# Finding a given longitudinal speed of sound within crystals that contain chromium

Which of 10 crystals that contain chromium has a longitudinal speed of sound of 6.3 km/s, within 0.1 km/s? The longitudinal speed of sound is calculated with PET-OMat-S in UPET, one candidate at a time. The table lists the volume per atom for each candidate, taken from earlier calculations.

| candidate | structure | volume per atom (Å³) |
|---|---|---|
| Nb4CrN5 | C2/m | 10.634 |
| MnCrBiP | P3m1 | 17.459 |
| Hf2TiCrN4 | P2/m | 10.506 |
| Sr2CrFeSe6 | Fm-3m | 24.139 |
| Cr5NiTe6 | P-3m1 | 22.198 |
| Cr3Al2WC2 | P3m1 | 11.798 |
| TaCr3CN3 | P3m1 | 9.065 |
| LaCrSO2 | P4/mmm | 15.144 |
| TaCrO4 | Cmmm | 11.286 |
| MnCrCd2Pt2 | Cm | 21.235 |

The choice draws on earlier results for crystals that contain chromium: there, a larger volume per atom usually comes with a lower longitudinal speed of sound. Candidate one is Cr3Al2WC2, at 6.6 km/s. Too high, so the search moves to a larger volume per atom and takes LaCrSO2 (15.144 Å³), which yields 6.3 km/s. The search ends here. This crystal meets the target of 6.3 km/s.